Search among crystals of space group R-3m for a target Debye temperature

The aim was to find, among 13 crystals of space group R-3m, one whose Debye temperature is 605.46 K to within 20.00 K. I used r2SCAN in the unnamed code and calculated one candidate at a time. The table below lists the mean nearest-neighbour distance of each candidate, taken from earlier calculations.

| candidate | mean nearest-neighbour distance (Å) |
|---|---|
| KBiO2 | 2.52 |
| SiSn | 2.55 |
| AlAg | 2.79 |
| SiSn4 | 2.70 |
| NaBiSe2 | 2.98 |
| Nb2W3 | 2.76 |
| ZrSn3S8 | 2.58 |
| NaSbSe2 | 2.93 |
| Ta2VB6 | 1.96 |
| TiTaSi2 | 2.54 |
| NaAsSe2 | 2.79 |
| ScInN2 | 2.27 |
| Sc3InN4 | 2.26 |

For crystals of space group R-3m, earlier results indicate that a larger mean nearest-neighbour distance mostly goes with a smaller value of Debye temperature, and I chose the candidates with this in mind. The first candidate is TiTaSi2, and its Debye temperature comes out as 358.36 K. That is too low, so I turned next to a crystal with a smaller mean nearest-neighbour distance: Sc3InN4, whose mean nearest-neighbour distance is 2.26 Å. It gives 734.28 K. A straight line through the last two results puts the target at a mean nearest-neighbour distance of about 2.36 Å. Of the remaining candidates, ScInN2 comes closest (2.27 Å), and it gives 612.32 K. This crystal meets the target of 605.46 K, and I ended the search here.